Searching crystals that contain magnesium for a target effective electron mass

Among 9 crystals that contain magnesium, we seek one with an effective electron mass of 0.17 mₑ, allowing a deviation of 0.01 mₑ. Each candidate is calculated separately with GLLB-SC, using GPAW. Structural relaxation was done in a separate, earlier step with PBEsol, and the values here were computed on the resulting structures.

The following table lists the candidates together with their minimum direct gap, which earlier calculations had already provided.

```
candidate,minimum direct gap (eV)
MgCdHgSe3 (P3m1),1.0
MgCu2SnS4 (I-4),1.5
Mg3CdO4 (Pm-3m),4.8
Mg4SiGeSn2N8 (P1),3.5
MgHgS2 (R3m),1.8
Mg3Te2Se (I-4m2),4.2
MgSiN2 (Pna2_1),7.1
MgAl2O4 (spinel),9.0
Mg3Te2Se (Imm2),4.2
```

Since earlier results for crystals that contain magnesium show that those with a larger minimum direct gap mostly also have a larger effective electron mass, the minimum direct gap served as a guide in choosing the next candidate.

For Mg3Te2Se (I-4m2), the first crystal tried, the result is 0.25 mₑ. Being above the target, this calls for a smaller minimum direct gap. The next candidate is therefore MgHgS2, whose minimum direct gap of 1.8 eV leads to 0.16 mₑ. That result matches the target of 0.17 mₑ, so this crystal is the one that was sought.